The task is to find the pressure at which Al (fcc) has an electron–phonon coupling constant of 0.313, give or take 0.006. We use PBEsol in the unnamed plane-wave code and try one setting after another. Only 0, 3, 6, 9 and 12 GPa are available as settings for the runs, and any answer must be chosen from among them.

Our first calculation, at 0 GPa, yields 0.407.

Since the first run sat at the edge of the available settings and its value was too high, all remaining candidates lie on one side. Of these, 3 GPa comes next, and it gives 0.367.

From a linear estimate based on the latest two runs, the target should be reached at about 7.1 GPa. We choose 6 GPa as the nearest setting and obtain 0.336.

Using a straight line through the last two points, we estimate that the target lies at about 8.2 GPa. The run at 9 GPa, the nearest available setting, yields 0.310.

That result is close enough to the target, 0.313, and the search ends after four runs.

Before moving on, let us collect the runs we have just described in one table, keeping the order in which they were done.

```
pressure (GPa),electron–phonon coupling λ
0,0.407
3,0.367
6,0.336
9,0.310
```